## Crystals that contain carbon with a prescribed longitudinal speed of sound

Which of the 10 crystals that contain carbon has a longitudinal speed of sound of 6.325 km/s, within 0.200 km/s, is found by calculating candidates in turn with PET-OMAD-S in UPET. The table gives the mean nearest-neighbour distance of the candidates, taken from earlier calculations.

```
candidate   structure  mean nearest-neighbour distance (Å)
TiTa5C6         P-3m1                                 2.20
Hf2TiCN2         Imm2                                 2.20
Ti2VC3           Immm                                 2.10
TaGaC2         P6_3mc                                 2.02
Nb4CN3         P4/mmm                                 2.18
TaNbC2          P-3m1                                 2.25
Ta3SiC2      P6_3/mmc                                 2.27
Si4GeSnC6          Cm                                 1.91
Y3TlC           Pm-3m                                 2.63
Si3Ge4Sn2C       Imm2                                 2.35
```

The choice is guided by earlier results for crystals that contain carbon: in these, a larger mean nearest-neighbour distance mostly comes with a lower longitudinal speed of sound.

First candidate: Y3TlC, with 4.829 km/s.

Too low. Next is a crystal with a smaller mean nearest-neighbour distance, namely Si3Ge4Sn2C (2.35 Å), which gives 4.806 km/s.

Against expectation, Si3Ge4Sn2C moved the result away from the target. The mean nearest-neighbour distance alone does not determine the outcome. The search goes on. Since the value is below the target, we move to a smaller mean nearest-neighbour distance and take TiTa5C6, whose mean nearest-neighbour distance is 2.20 Å. The result is 6.199 km/s.

This is the crystal that was looked for. The search took three runs.